We look for the pressure that brings the minimum direct gap of Al4SbAsP2 (Pmm2) to 1.28 eV, to within 0.01 eV, calculating with HSE06@PBE in GPAW 26.7.0. The geometries were not relaxed in this step, but earlier with PBE. The settings available for the runs were 0, 1.5, 3 and 6 GPa, and no others.

The search begins at 0 GPa, with a result of 1.35 eV.

Because the starting setting was already at the edge of the range, a result that is too high leaves the search with only one direction to move in. Trying 1.5 GPa next gives 1.31 eV.

A linear estimate from the last two runs puts the target near 2.6 GPa, so we run at 3 GPa, the closest setting available, and get 1.28 eV.

That is close enough to the target of 1.28 eV, and the search stops after three runs.